The following question is considered: at which share of Cl replaced by Br is a volume per atom of 38.068 Å³ obtained for Cs2InBiCl6 (Fm-3m), within 0.300 Å³? It is answered by calculations with PET-OMat-S in UPET. The settings open to calculation are restricted to 0, 16.7, 66.7, 83.3 and 100 %.

The first run, at 66.7 %, gives 41.395 Å³.

Because the value is too high and the direction of the required change is not yet known, a second calculation is performed at 0 %. The result is 37.916 Å³. Since this falls within the tolerance, the search is complete, two runs having been made.